Which of 10 zinc-doped crystals has a maximum gap near the Fermi level of 0.76 eV, within 0.10 eV? The maximum gap near the Fermi level is calculated for one candidate at a time with PBEsol in Quantum ESPRESSO.

Values of the change in volume per atom, known from earlier calculations, are listed for all candidates below.

```
candidate,crystal structure,defect,change in volume (%)
Sc2CdS4,spinel,"Zn-doped, cell of 28 atoms",-1.922
YAlIn2N4,Pm,"Zn-doped, cell of 32 atoms",-2.307
Cs2YAgCl6,Fm-3m,"Zn-doped, cell of 40 atoms",0.130
AlInAsP,Pmm2,"Zn-doped, cell of 24 atoms",-0.358
LiNbO3,R-3,"Zn-doped, cell of 40 atoms",-0.312
GaN,wurtzite,"Zn-doped, cell of 36 atoms",0.236
Li2AlGaO4,C2/m,"Zn-doped, cell of 32 atoms",0.116
CdS,wurtzite,"Zn-doped, cell of 36 atoms",-1.369
Al2BAsP2,I-4m2,"Zn-doped, cell of 30 atoms",2.724
Ga4In2As5P,Pmm2,"Zn-doped, cell of 24 atoms",-0.372
```

For zinc-doped crystals, previous results indicate that the maximum gap near the Fermi level is mostly larger where the change in volume per atom is larger. The choice of candidates is guided accordingly.

1. The first result, for Zn-doped Li2AlGaO4, is 4.39 eV.
2. Since the value exceeds the target, the next candidate has a smaller change in volume per atom. This is Zn-doped Sc2CdS4 (-1.922 %), which yields 0.70 eV.

This crystal therefore meets the requirement, and the search concludes after two runs.